**Finding the biaxial strain in the (001) plane that gives Ba2ZrTiO6 (Fm-3m) a chosen strain normal to the plane**

This section determines the biaxial strain in the (001) plane that brings the strain normal to the plane of Ba2ZrTiO6 (Fm-3m) to 0.694 % within 0.100 %. The calculations use r2SCAN in the unnamed code. The setting must come from the list -2, -1, +1 and +2 %, as these are the only values at which a run is possible.

The search opens with a run at +1 %. It yields -0.618 %. So far the value is too low. Given that a crystal that is stretched in a plane usually gets thinner across it, the search turns to -2 %, where the calculation yields 1.358 %.

A straight line through the two latest runs meets the target near -1.0 %. The closest setting on offer is -1 %. It returns 0.657 %. This meets the target 0.694 % within the tolerance and ends the search after three runs.